Search over share of Bi replaced by Sb for YBi (rock salt). Target longitudinal speed of sound: 4.470 km/s ± 0.040 km/s. Method r2SCAN, program unnamed. Only 0, 25, 50, 75 and 100 % are open for calculation.

The starting run, at 75 %, yields 4.250 km/s.
The value falls short of the target. A probe at 25 % returns 3.857 km/s.
Direction reversed. Run at 100 % returns 4.487 km/s.
Close enough to the target of 4.470 km/s. Search finished.